Picking a crystal from sheets that contain phosphorus by its maximum atomic spin moment

I looked for a crystal among 12 sheets that contain phosphorus with a maximum atomic spin moment of 3.634 μB, give or take 0.100 μB. Each candidate was calculated in turn with PBEsol in GPAW.

The table below gives the density of states near the Fermi level of each candidate, taken from earlier calculations.

```
candidate   DOS within 0.2 eV of the Fermi level (states/eV per atom)
MnGeP2Te6                                                        0.55
Mn2P2Te3S3                                                       0.38
Fe2PCl                                                           0.74
MnFeP2S6                                                         0.80
MnPSe3                                                           0.42
ZrMnPTe2                                                         0.50
Mn2SbPSe6                                                        0.44
MnFeP2Te6                                                        0.38
TiPbPBr                                                          0.76
MnFePBr                                                          0.63
MnPTe3                                                           0.74
ZnFePBr                                                          0.51
```

For sheets that contain phosphorus, earlier results point to a pattern: a higher density of states near the Fermi level usually comes with a smaller maximum atomic spin moment. That is what I went by here.

The first candidate is MnFePBr, and its maximum atomic spin moment comes out as 2.386 μB. Since the result is below the target, I picked Mn2SbPSe6, with a lower density of states near the Fermi level of 0.44 states/eV per atom. Its result is 3.571 μB. That matches the target of 3.634 μB within the tolerance, so this crystal is the one, found after two runs.